To find a crystal among 10 crystals of three elements with a longitudinal speed of sound of 8.3 km/s (within 0.1 km/s), I calculated candidates one at a time using PBE+D3 in VASP.

Each candidate's mean atomic mass is already available and listed here.

```
candidate                   mean atomic mass (u)
CsCaCl3 (cubic perovskite)                    56
Cd2TeS (P-4m2)                                96
Zn2TeS (P-4m2)                                73
Al3SbAs2 (I-4m2)                              59
ZnSiN2 (R-3m)                                 30
CsHgCl3 (cubic perovskite)                    88
LaHS (P4/nmm)                                 57
CsPbCl3 (cubic perovskite)                    89
LiAsSe2 (C2/m)                                60
CsCuCl3 (cubic perovskite)                    61
```

Going by earlier results for crystals of three elements, those with a higher mean atomic mass mostly have a lower longitudinal speed of sound. This guides which one to try. For Al3SbAs2, the first candidate, the calculation gives 5.4 km/s. To bring the value up, ZnSiN2 is next, as its mean atomic mass is lower (30 u). The result is 8.3 km/s. This crystal matches 8.3 km/s within tolerance, which ends the search.